The target is an electron affinity of 3.0 eV (within 0.1 eV) for NaBiS2 (R-3m). Calculations with PBEsol in GPAW 26.7.0 locate the required thickness of a film with (11-20) faces. The accessible settings are limited to 4, 8, 12 and 16.1 Å.

Starting from 4 Å, the result is 2.6 eV. An initial calculation at the limit of the range gave a value below the target. Only settings in one direction are therefore left, and 12 Å follows with 3.2 eV. The results at 4 Å and 12 Å bracket the target. At 8 Å, between them, the value is 3.0 eV. Agreement with the target of 3.0 eV is within the tolerance, which concludes the search after three runs.